### Choosing the biaxial strain in the (0001) plane that gives MoS2 (P6_3/mmc) a target effective hole mass

The task: find the biaxial strain in the (0001) plane at which MoS2 (P6_3/mmc) has an effective hole mass of 0.849 mₑ, give or take 0.009 mₑ. Each trial is an r2SCAN+rVV10 calculation run in VASP. Only the settings -3, -2, -1 and 0 % are open to us, so we work with these.

At 0 %, the first calculation gives 0.734 mₑ. We began at one end of the range and got a value below the target. The search can only continue in one direction now. Trying -2 % gives 0.843 mₑ. The result falls within the tolerance, so the search is finished after two runs.